Search over biaxial strain in the (001) plane for Cu2ZnSnS4 (I-4). Goal: band gap = 0.196 eV within 0.007 eV. Runs: PBE+D3(BJ), SIESTA 5.4.2. Runs are available only at -1, 0, +1 and +2 %.

Initial setting 0 %, result 0.250 eV. Above target, direction unknown from one point. Second run at +1 % gives 0.199 eV. That meets the tolerance. No further runs needed.